To find the share of Ga replaced by Al that gives Zn3Ga2O6 (R3m) a volume per atom of 11.574 Å³ within 0.040 Å³, I ran PBE calculations in VASP 6.6.1. Runs are possible only at 0, 25, 50, 75 and 100 %.

The first setting is 50 %. The result is 11.231 Å³.

This is below the target, and the direction is not yet known. A second run at 100 % gives 10.876 Å³.

Drawing a straight line through the last two results puts the target near 2 %. I ran the nearest setting, 0 %, and got 11.595 Å³.

This meets the target of 11.574 Å³ within the tolerance, and the search stops after three runs.